Searching crystals of space group P2_13 for a chosen density

This search goes through 8 crystals of space group P2_13 to find one with a density of 5.8 g/cm³, within 0.2 g/cm³. The density is calculated with MACE-MPA-0 in MACE, one candidate at a time.

The following table shows the mean atomic mass of each candidate, known in advance.

\begin{tabular}{lr}
\hline
candidate & mean atomic mass (u) \\
\hline
WGe & 128.2 \\
PdSeS & 72.5 \\
PdSi & 67.3 \\
GaHO2 & 25.7 \\
RhGe & 87.8 \\
LiCrF3 & 23.2 \\
RhSbSe & 101.2 \\
RuSi & 64.6 \\
\hline
\end{tabular}

For crystals of space group P2_13, earlier results show a common pattern: when the mean atomic mass is higher, the density is mostly higher as well. Let's use that to pick candidates.

1. We begin with RhGe. Its calculated density is 9.7 g/cm³.
2. That is too high, so next is a crystal with a lower mean atomic mass: GaHO2, at 25.7 u. It gives 5.5 g/cm³.
3. Because the result is too low, we choose RuSi, whose mean atomic mass of 64.6 u is higher. Its result is 8.1 g/cm³.

After three runs, it is time to take stock. The rule behind the search, together with the results we have, places the wanted mean atomic mass between 25.7 u and 64.6 u. No candidate that is still untried lies in that range. Of everything computed, GaHO2 came nearest, at 5.5 g/cm³.